# Al3AsP2 (P3m1): the strain along [0001] under uniaxial stress needed for a target volume per atom

At which strain along [0001] under uniaxial stress does the volume per atom of Al3AsP2 (P3m1) reach 21.340 Å³, within 0.010 Å³? GFN1-xTB calculations in tblite 0.8.0 answer this. The accessible settings are limited to -1, -0.5, 0, +0.5 and +1 %.

A first calculation at 0 % returns 21.463 Å³.

It is known that stretching a crystal usually gives it more volume. The value so far is too high, so the search continues with -1 %, which yields 21.340 Å³. The value falls within the tolerance, and no further runs are needed.